The task is to find which of 14 crystals of two elements has an elastic constant C12 of 135.6 GPa, to within 6.0 GPa. The elastic constant C12 is calculated for one candidate at a time with MACE-MPA-0 in MACE.

Earlier calculations give the following values of volume per atom for the candidates.

| candidate | structure | volume per atom (Å³) |
|---|---|---|
| AcN | wurtzite | 25.057 |
| AsP4 | I4/mmm | 17.697 |
| Si3Ge | P-4m2 | 21.069 |
| GePb4 | R-3m | 38.132 |
| BaAl2 | cubic Laves | 25.859 |
| La3Pb | Cu3Au type | 32.687 |
| FeAg3 | Fm-3m | 16.850 |
| CuPt8 | I4/mmm | 15.272 |
| Si3Pb | P-4m2 | 25.108 |
| CuRu5 | P-6m2 | 13.690 |
| NiPd | WC type | 13.368 |
| Au3N | ReO3 type | 20.173 |
| TaCu | WC type | 15.227 |
| CuI | zinc blende | 28.159 |

Earlier results for crystals of two elements show that those with a larger volume per atom mostly have a lower elastic constant C12. This guides the choice of candidates.

First candidate: GePb4, giving an elastic constant C12 of 25.1 GPa.

This is below the target, so a crystal with a smaller volume per atom was chosen next: AcN, whose volume per atom is 25.057 Å³. It gives 77.3 GPa.

Next comes AsP4, chosen for its smaller volume per atom of 17.697 Å³ because the last result was too low, and it yields 51.5 GPa.

Contrary to the rule of thumb, AsP4 took the value further from the target, which shows that more than the volume per atom is involved. Next comes NiPd, chosen for its smaller volume per atom of 13.368 Å³ because the last result was too low, and it yields 137.4 GPa.

This is the crystal sought, and the search ends after four runs.